Runs with PBEsol in VASP determine at which biaxial strain in the (111) plane the mean nearest-neighbour distance of AlN (zinc blende) comes to 1.898 Å, within 0.001 Å. Runs are possible only at the following settings: -2, -1, 0, +1 and +2 %.

The first run, at 0 %, gives 1.896 Å. The current value is too low. It is known that stretching a crystal usually moves its atoms apart. The next setting is therefore +2 %, giving 1.900 Å.

Taking the last two runs as a straight line, the target falls at about +1.0 %. The closest setting available, +1 %, yields 1.898 Å. This meets the target within the tolerance. The search ends after three runs.